Identifying a crystal with a target density among crystals of two elements

The task was to identify which of 11 crystals of two elements has a density of 3.9 g/cm³ within 0.3 g/cm³. The density was computed successively for individual candidates with PBE in VASP 6.6.1.

The following table gives the known mean atomic mass of each candidate.

```
candidate    structure  mean atomic mass (u)
Ti2Be             R-3m                 34.92
IrS        zinc blende                112.14
Zn3F             P-6m2                 53.78
AlN             I4/mmm                 20.49
LiTa3         P6_3/mmc                137.45
WB5             P4/mmm                 39.65
Al4N              R-3m                 24.39
Mg3Hf       Cu3Au type                 62.85
AlCd2      cubic Laves                 83.93
ReP2             P-4m2                 82.72
ScSi2           P4/mmm                 33.71
```

Among crystals of two elements, a higher mean atomic mass has mostly been found together with a higher density in earlier results, and the selection of candidates was guided accordingly.

The first candidate, Al4N, gives a density of 2.9 g/cm³.

As the result falls short of the target, we turned to a crystal with a higher mean atomic mass, namely ScSi2 (33.71 u), which yields 2.8 g/cm³.

The result for ScSi2 runs counter to the rule of thumb, and the mean atomic mass therefore cannot be the only consideration. With the value below the target, the search moved to WB5, a crystal with a higher mean atomic mass (39.65 u), which gives 7.5 g/cm³.

Since the result is too high, Ti2Be, whose mean atomic mass is lower at 34.92 u, was calculated next, giving 3.9 g/cm³.

This agrees with the target of 3.9 g/cm³ within the tolerance, so this crystal is the one sought, identified after four runs.